**Finding the biaxial strain in the (0001) plane that gives TiSiC2 (P6_3mc) the volume per atom we want**

The question here is simple: which biaxial strain in the (0001) plane gives TiSiC2 (P6_3mc) a volume per atom of 11.56 Å³, to within 0.04 Å³? We answer it step by step with PBEsol calculations in VASP 6.6.1. Each calculation has to use one of the settings listed here: -1.5, 0, +1.5 and +3 %.

At +1.5 %, the first run comes out at 11.83 Å³. With the value currently too high, we can use the fact that stretching a crystal usually gives it more volume. This points us to −1.5 %, which gives 11.33 Å³. Using a linear estimate based on the last two runs, the target should lie at about −0.1 %. We try 0 %, the nearest available setting, which gives 11.58 Å³. This is near enough to 11.56 Å³, so we stop after three runs.